# Searching crystals of space group Cm that contain arsenic for a target volume per atom

The aim is to find, among 14 crystals of space group Cm that contain arsenic, one with a volume per atom of 29.8 Å³ (tolerance 0.3 Å³). Each candidate is calculated in turn with PBE in VASP. Known values of the mean atomic mass for the candidates:

| candidate | mean atomic mass (u) |
|---|---|
| AlIn2Sb2As | 95.84 |
| AlGaIn3As2P3 | 68.39 |
| Ga5InAs5P | 72.42 |
| GaIn5AsN5 | 65.73 |
| Ga5InSb5As | 95.60 |
| AlIn3Bi2As2 | 117.41 |
| BiAsSe4 | 99.96 |
| TiAlIn4As5P | 78.31 |
| Al5InAs6 | 58.27 |
| Ga5InSb3AsP2 | 80.47 |
| AlGaIn4As2P4 | 69.14 |
| In3AsPN | 77.39 |
| AlGa2As3 | 65.20 |
| In3SbAs2 | 102.68 |

Among crystals of space group Cm that contain arsenic, a higher mean atomic mass has mostly gone with a larger volume per atom in earlier results. The choice follows this.

The first candidate is GaIn5AsN5, with a volume per atom of 17.1 Å³.

Below the target, hence In3SbAs2 next, whose mean atomic mass of 102.68 u is higher. Result: 31.9 Å³.

A linear estimate from the last two results points to a mean atomic mass near 97.44 u, so we take AlIn2Sb2As (95.84 u), the nearest remaining, and get 31.9 Å³.

Above the target, hence Ga5InSb3AsP2 next, whose mean atomic mass of 80.47 u is lower. Result: 26.7 Å³.

By a straight line through the last two results, the target lies at a mean atomic mass of about 89.63 u. The closest remaining crystal, Ga5InSb5As (95.60 u), gives 29.9 Å³.

The result is within tolerance, so this is the crystal sought, and the search ends after five runs.